### Which of the crystals with the wurtzite structure has the wanted shear modulus

Our goal is a crystal with a shear modulus of 33.44 GPa, allowing 1.00 GPa either way. There are 12 crystals with the wurtzite structure to choose from, and each calculation, done with PET-MAD-S 1.6 in UPET, covers one of them.

For each candidate, the volume per atom is known from earlier calculations and is shown in the table.

| candidate | volume per atom (Å³) |
|---|---|
| ZnSe | 22.8 |
| InN | 15.5 |
| MgTe | 33.8 |
| InAs | 28.4 |
| InP | 25.7 |
| AlP | 20.6 |
| MgO | 11.8 |
| ZnS | 19.6 |
| GaP | 20.2 |
| ZnTe | 28.5 |
| HgSe | 29.8 |
| InSb | 35.0 |

For crystals with the wurtzite structure, earlier results show the volume per atom and the shear modulus mostly moving in opposite directions, so a larger volume per atom suggests a lower shear modulus. That guides our choice. First up is MgTe, with a result of 13.41 GPa. Since the result is too low, ZnSe comes next. Its volume per atom of 22.8 Å³ is smaller. The calculation gives 28.50 GPa. The last two results define a straight line that meets the target at a volume per atom of around 19.2 Å³. The nearest remaining crystal is ZnS (19.6 Å³), which gives 33.11 GPa. That matches the target of 33.44 GPa, so the search ends with this crystal.